Question: which biaxial strain in the (10-10) plane brings the volume per atom of BN (wurtzite) to 5.86 Å³, within 0.02 Å³? We use PBE calculations in the unnamed plane-wave code to find out. Only the settings -1, 0, +1 and +2 % can be used for the runs.

The first run is at +1 %. It gives 6.08 Å³. So far the result is too high. We use a known fact here: stretching a crystal usually gives it more volume. This points to -1 %, which gives 5.86 Å³. We are close enough to 5.86 Å³ now, so we stop. In total we made two runs.